**A wanted density for W2Si3Ge (Cm) by adjusting the strain along [001] under uniaxial stress**

The question is which strain along [001] under uniaxial stress gives W2Si3Ge (Cm) a density of 10.618 g/cm³, with a tolerance of 0.009 g/cm³. PET-MAD-S 1.6 calculations in UPET settle it. Runs are restricted to -1, 0, +1 and +2 %, and the search is confined to these settings.

First, 0 %: the run gives 10.554 g/cm³. It is known that stretching a crystal usually lowers its density. Because the current value is too low, the next run used -1 % and obtained 10.613 g/cm³. That result is within the tolerance, and the search stops after two runs.